**Searching films that contain tin for a given ionisation energy**

Which of 16 films that contain tin has an ionisation energy of 6.20 eV, within 0.20 eV? Candidates are calculated one at a time, using HSE06@PBE in GPAW. All crystal structures come from an earlier relaxation with PBEsol. The table lists the band gap for each candidate. The values come from earlier calculations.

\begin{tabular}{lrrr}
\hline
candidate & crystal structure & film & band gap (eV) \\
\hline
SnPb2TeSe2(010) & Imm2 & 6.2 Å & 1.228 \\
PbSnS2(10-10) & R-3m & 8.3 Å & 0.878 \\
ZnSnP2(110) & I-42d & 8.0 Å & 1.317 \\
Be5Sn5As4P6(110) & – & 10 Å, As at the surface & 0.865 \\
Si4GeSn(010) & Imm2 & 6.0 Å, H-capped & 1.758 \\
Ge2SnTe2Se(11-20) & P3m1 & 6.3 Å & 0.634 \\
SnS2(001) & Fd-3m & 7.8 Å & 1.947 \\
SnSiO4(110) & C222\_1 & 5.1 Å & 4.415 \\
Ag3SnP7(010) & P2\_1/m & 16.5 Å & 0.612 \\
Ge2SnPb3Te6(110) & – & 10 Å, Ge at the surface & 0.642 \\
Sn3N4(0001) & P6\_3/m & 6.9 Å & 0.801 \\
Hf3Sn3Se4O8(010) & – & 7 Å, Se at the surface & 1.418 \\
Sn2SeS(100) & Pmn2\_1 & 6.2 Å & 1.072 \\
SrMoSnO6(11-20) & P312 & 10.7 Å & 3.486 \\
Na2CdSnS4(001) & I-42m & 13.1 Å & 1.590 \\
Si2Ge3Sn(010) & Imm2 & 12.1 Å, H-capped & 1.167 \\
\hline
\end{tabular}

The choice is guided by earlier results for films that contain tin. There, a larger band gap usually means a higher ionisation energy.

Be5Sn5As4P6(110) is calculated first. It gives 5.26 eV. The result falls short of the target. So the search moves to a larger band gap, picking Na2CdSnS4(001) (1.590 eV). The result is 6.87 eV. Fitting a straight line to the last two points gives a band gap of about 1.288 eV. ZnSnP2(110), at 1.317 eV, is the nearest match left. It yields 5.60 eV. Linear estimate for the band gap: about 1.446 eV. Nearest remaining candidate: Hf3Sn3Se4O8(010), at 1.418 eV. Result: 6.27 eV. This crystal fits the requirement. No further candidates are needed.